At what pressure does the lattice parameter a of ZnSe (zinc blende) reach 5.700 Å, within 0.003 Å? Calculations with HSE06 in VASP 6.6.1 answer this. The settings that can be computed are 0, 0.5, 1 and 2 GPa.

At 0.5 GPa, the first result is 5.684 Å. A value that is too low calls for a change of setting. It is known that pressure usually shortens the lattice parameters. This points to 0 GPa. With 0 GPa, the value is 5.701 Å. The search ends here, after two runs. The result is within the tolerance. By interpolation, exactly 5.700 Å corresponds to about 0.029 GPa.